Searching among crystals of four elements for a crystal with a prescribed band gap

We search 14 crystals of four elements for a crystal with a band gap of 3.438 eV, accepting deviations up to 0.200 eV. Each candidate is calculated separately with PBE0 in VASP. As a preliminary step, the crystal structures had been relaxed with PBEsol, and these structures were then used unchanged.

The following table lists the mean atomic mass of each candidate, which is already known.

| candidate | structure | mean atomic mass (u) |
|---|---|---|
| Cu2ZnSnSe4 | I-42m | 78.38 |
| Mg2SiSnP4 | I-4 | 39.91 |
| HfSiN2O | Cm | 50.12 |
| Sc3GaIn2N6 | P2/m | 43.19 |
| CsNaPb2I6 | P4/mmm | 133.17 |
| NaLaTi2O6 | P4/mmm | 35.36 |
| La2ScAlO6 | R-3 | 44.58 |
| KTi2BiO6 | P4/mmm | 43.98 |
| Li2AgAuO2 | Fmmm | 58.45 |
| ZrSn2PbO8 | Cmm2 | 55.32 |
| Sr2ZrHfO6 | P4/mbm | 54.09 |
| NaLiHgTe2 | P-4m2 | 97.14 |
| Lu2ScAlO6 | P4/mmm | 51.79 |
| SnPbBi2O6 | Pmm2 | 83.99 |

For crystals of four elements, earlier results indicate that a higher mean atomic mass mostly comes with a smaller band gap, so the next candidate is picked accordingly. The first candidate is NaLiHgTe2, for which the band gap comes out as 1.798 eV. To raise the value toward the target, a crystal with a lower mean atomic mass is chosen next: Cu2ZnSnSe4, at 78.38 u, which gives 1.261 eV. Against the expectation, the value for Cu2ZnSnSe4 lies further from the target, which shows that the mean atomic mass does not determine the outcome by itself. We proceed with the search. Because the last result is too low, we move to Sc3GaIn2N6, whose mean atomic mass of 43.19 u is lower. The calculation yields 3.272 eV. This lies within the tolerance around the target of 3.438 eV, so this crystal is the one sought, found after three runs.